Which of the crystals that contain arsenic reaches a given density

The question here is which of 12 crystals that contain arsenic reaches a density of 4.844 g/cm³, within 0.070 g/cm³. Candidates are calculated one after the other with PBE+D3, using SIESTA 5.4.2. For every candidate, the mean atomic mass is already known. It is given in the following table.

| candidate | mean atomic mass (u) |
|---|---|
| Ga3AlAs4 (P3m1) | 66.98 |
| Ga5SbAs4 (Cm) | 77.01 |
| AlGa4As4N (I-4m2) | 61.96 |
| AlGa4SbAs4 (I-4m2) | 72.73 |
| ZnSnAs2 (I-42d) | 83.48 |
| Al4SbAs2P (Pm) | 51.31 |
| CaSbAsO6 (P312) | 36.97 |
| In5As3P2 (R3m) | 86.08 |
| BeGeAsP (I2_12_12_1) | 46.88 |
| Ga2AsP (P3m1) | 61.34 |
| K4ZnAsP (R3m) | 46.81 |
| Mg2AsBr (R-3m) | 50.86 |

Earlier results for crystals that contain arsenic show that those with a higher mean atomic mass mostly have a higher density. This guides the choice of candidates.

The first candidate is ZnSnAs2, and its density comes out as 5.391 g/cm³. To bring the result down, the search picks a crystal with a lower mean atomic mass: AlGa4SbAs4 (72.73 u). It gives 4.880 g/cm³. This is the crystal that was looked for, found after two runs.